The task is to find, among 15 films with (110) faces that contain platinum, one whose work function is 4.31 eV, within 0.05 eV. Candidates are calculated one after another with PBEsol in VASP.

The table below lists the mean nearest-neighbour distance for each candidate, taken from earlier calculations.

```
candidate,crystal structure,film,mean nearest-neighbour distance (Å)
Al2Pt(110),–,"8 Å, Al at the surface",2.50
Mg2AgPt(110),P4/mmm,8.8 Å,2.69
FeNi2Pt(110),Imma,6.3 Å,2.49
CoNiPt2(110),–,"8 Å, Ni at the surface",2.56
MgScZnPt(110),–,"9 Å, Mg at the surface",2.72
Ni2Pt(110),I4/mmm,7.5 Å,2.43
Nb2PtRu(110),P4/mmm,6.0 Å,2.66
Fe2NiPt(110),Pmmm,6.3 Å,2.48
Co3PdPt2(110),–,"11 Å, Pd at the surface",2.54
Al2Ni3Pt(110),–,"12 Å, Pt at the surface",2.43
CoPt(110),P4/mmm,7.5 Å,2.53
LiAuPt2(110),–,"8 Å, Li at the surface",2.67
CePt(110),Cmcm,3.6 Å,2.71
GaInPt(110),half-Heusler,4.4 Å,2.54
Al3CoPtIr(110),P4mm,6.1 Å,2.51
```

Earlier results for films with (110) faces that contain platinum point to a trend. A larger mean nearest-neighbour distance mostly comes with a smaller work function, so we pick candidates accordingly.

First up is CoPt(110), which gives 5.22 eV.

The value is above the target. A larger mean nearest-neighbour distance is therefore sought, and Nb2PtRu(110) (2.66 Å) is calculated next, giving 4.67 eV.

That result is too high, so a crystal with a larger mean nearest-neighbour distance comes next: CePt(110), whose mean nearest-neighbour distance is 2.71 Å. It gives 2.36 eV.

The linear estimate from the last two results points to a mean nearest-neighbour distance near 2.67 Å. The nearest remaining crystal is LiAuPt2(110) (2.67 Å), which gives 4.30 eV.

This is the crystal we were looking for, so the search ends here.